# Tuning the mean nearest-neighbour distance of CaCN2 (R-3m) through the biaxial strain in the (0001) plane

The question was at which biaxial strain in the (0001) plane the mean nearest-neighbour distance of CaCN2 (R-3m) reached 1.5388 Å, within 0.0004 Å. We answered it with r2SCAN calculations in VASP 6.6.1. We could run the calculations at -0.8, 0, +0.8 and +1.6 % and at no other settings.

The first run was at −0.8 %. It gave 1.5361 Å. So far the result was too low. It is known that stretching a crystal usually moves its atoms apart. That pointed to 0 % as the next setting. The run gave 1.5388 Å. The target was 1.5388 Å, and this result fell within the tolerance. The search ended.